This search looks for the biaxial strain in its plane at which the minimum direct gap of In4Se3S (single layer) comes to 1.58 eV, within 0.03 eV, using PBE in SIESTA. We can run calculations only at 0, +1, +2 and +4 %.

The first run, at +4 %, gives 0.96 eV. Because the first run already sits at an extreme setting and its value is too low, the search can only move in one direction. The next run takes +2 % and yields 1.25 eV. A straight line through the last two runs reaches the target at about −0.3 %. The nearest available setting is 0 %, which gives 1.59 eV. That is within the tolerance, which ends the search after three runs.

The runs described above appear below in the order in which they were carried out.

```json
[
  {"strain (%)": 4, "minimum direct gap (eV)": 0.96},
  {"strain (%)": 2, "minimum direct gap (eV)": 1.25},
  {"strain (%)": 0, "minimum direct gap (eV)": 1.59}
]
```